Identifying a crystal with a required minimum direct gap among crystals that contain arsenic

We sought, among 11 crystals that contain arsenic, a crystal with a minimum direct gap of 0.6 eV, within 0.1 eV. The minimum direct gap was calculated for one candidate at a time with LDA in GPAW. Structural relaxation had been carried out with PBEsol before the present calculations. Known values of mean atomic mass for the candidates are collected in the table below.

```
candidate      structure  mean atomic mass (u)
K2SnAs2S6            P-3                 49.01
Al7Ga2As6P3           Cm                 48.38
In8AsP7             Fmm2                 75.64
CaMg2As2           P-3m1                 47.71
Al12BiSb4AsP6         Cm                 53.36
Al2GaAsP2             Cm                 43.43
Al2GaSb2As            Cm                 73.69
Al2GaAs2P           Imm2                 50.75
BaZnAsF           P4/nmm                 74.16
Mn2CuAsSe4            Cm                 70.53
Mg2AsI              P3m1                 62.61
```

For crystals that contain arsenic, earlier calculations indicate that the minimum direct gap is mostly smaller where the mean atomic mass is higher. This relation informed the order in which candidates were examined.

Starting with BaZnAsF, the calculated minimum direct gap is 0.1 eV.

Being below the target, this result points to a lower mean atomic mass. Mg2AsI, with 62.61 u, was therefore calculated next and gives 0.6 eV.

This is the crystal sought, identified after two runs.